**What biaxial strain in the (0001) plane brings the band gap of MoS2 (P6_3/mmc) to a target value**

Which biaxial strain in the (0001) plane brings the band gap of MoS2 (P6_3/mmc) to 1.28 eV, give or take 0.01 eV? The calculations below, done with G0W0@PBE in VASP 6.6.1, settle it. The crystal structures had been relaxed with PBE+D3(BJ) before these calculations. The available runs are at -2, -1, 0, +1 and +2 %, and computing at any other setting was not possible.

I began at 0 % and got 1.22 eV. That is too low, and one run doesn't show which way to go, so the second run is at -2 %. It gives 1.28 eV. That is within tolerance of the target, so the search stops here.